### Which of the crystals that contain tantalum has the wanted bulk modulus?

This search goes through 9 crystals that contain tantalum, calculating one bulk modulus at a time with AM05 in SIESTA, until one comes within 7.0 GPa of 155.6 GPa. The formation energy of each candidate is known from earlier calculations and is listed below.

```
candidate     structure  formation energy (eV/atom)
Ba2ScTaO6        P4/mmm                       -3.36
Ba2TaAlO6         Fm-3m                       -3.11
TaN             WC type                       -1.47
TaAg2SbO6           R-3                       -1.40
Ta3NbC4           Pm-3m                       -0.68
HfTa3C4           Pm-3m                       -0.79
TaMoC2           P4/mmm                       -0.31
TaNiSi     half-Heusler                       -0.37
K2TaSbO6          Fm-3m                       -2.08
```

Earlier results for crystals that contain tantalum show that those with a higher formation energy mostly have a higher bulk modulus. We use this to guide the choice of the next candidate. For TaAg2SbO6, the first candidate, the calculated bulk modulus is 179.1 GPa. Too high. The next choice is TaN, with a lower formation energy of -1.47 eV/atom, and it yields 365.6 GPa. Against the rule of thumb, TaN took us further from the target. The formation energy is clearly not the only factor, so the search continues. Since the result is above the target, we look for a lower formation energy. Ba2ScTaO6, at -3.36 eV/atom, gives 159.4 GPa. This result meets the tolerance, so this crystal is the one we wanted.